The question addressed here is which of 9 crystals of space group P6_3/mmc reaches an effective hole mass of 0.480 mₑ, allowing a deviation of 0.050 mₑ. Candidates were calculated singly with r2SCAN in the unnamed plane-wave code. The following table lists the band gap of each candidate, taken from earlier calculations.

```json
[
  {"candidate": "SrHfO3", "band gap (eV)": 4.307},
  {"candidate": "AlAuS2", "band gap (eV)": 1.967},
  {"candidate": "MgWN2", "band gap (eV)": 1.181},
  {"candidate": "CsCaBr3", "band gap (eV)": 4.814},
  {"candidate": "SrTiO3", "band gap (eV)": 2.243},
  {"candidate": "Zr2SN2", "band gap (eV)": 0.899},
  {"candidate": "Rb3W2Cl9", "band gap (eV)": 1.392},
  {"candidate": "ScInS2", "band gap (eV)": 0.672},
  {"candidate": "SrZrO3", "band gap (eV)": 3.913}
]
```

For crystals of space group P6_3/mmc, earlier results indicate that the effective hole mass is mostly larger where the band gap is larger. The choice of candidates follows this tendency.

A first calculation on SrTiO3 yields 1.513 mₑ.

The value lies above the target. Zr2SN2, whose band gap is smaller at 0.899 eV, is therefore calculated next and gives 0.479 mₑ.

Since the value is within the tolerance, this crystal is identified as the one sought, and no further candidates need to be examined.